**La4SeS3O4 (Cm): adjusting pressure to reach a wanted lattice parameter a**

To see at which pressure La4SeS3O4 (Cm) attains a lattice parameter a of 5.90 Å, within 0.01 Å, we run a sequence of calculations with PET-MAD-S 1.6 in UPET 0.3.1. It is worth stating the constraint explicitly: the only settings available for runs are 0, 2, 4 and 6 GPa.

We begin at 0 GPa and obtain 5.97 Å. The value so far is too high. Since pressure usually shortens the lattice parameters, the next setting should lie on the side this indicates, and so we take 2 GPa, which gives 5.93 Å. From a linear estimate based on the last two runs, the target should lie near 3.5 GPa. The run at 4 GPa, as close as the settings allow, gives 5.90 Å. The run at 4 GPa gives 5.90 Å, close enough to 5.90 Å, and the search ends after three runs.